Runs with PBE in the unnamed code were carried out on CsBr (CsCl type) to find the biaxial strain in the plane normal to [001] that gives a pressure of 0.5 GPa, within 0.1 GPa. Calculations can be carried out only at the following settings: -2.33, +2.07, +3.08 and +4.18 %.

A first run was made at +2.07 %, giving -0.4 GPa. With the value so far being too low, the search is moved towards -2.33 %, because stretching a crystal lowers the pressure in it. This run gives 0.5 GPa. The result lies within the tolerance of the target, and no further runs are made. In total, two runs were required.